### Finding the biaxial strain in the (001) plane that gives InPS4 (I-4) a target electronic permittivity

We want the biaxial strain in the (001) plane at which InPS4 (I-4) has an electronic permittivity of 5.407, give or take 0.010. The runs below use PBE in VASP. The settings available are -2, -1, 0, +1 and +2 %. No other values can be run.

A first calculation at -2 % comes out at 5.460.

Too high on the first try, and that try was already at one end of the range. So the remaining candidates all lie on one side, and the next run uses -1 %, giving 5.407.

That is within the tolerance, so the search stops here.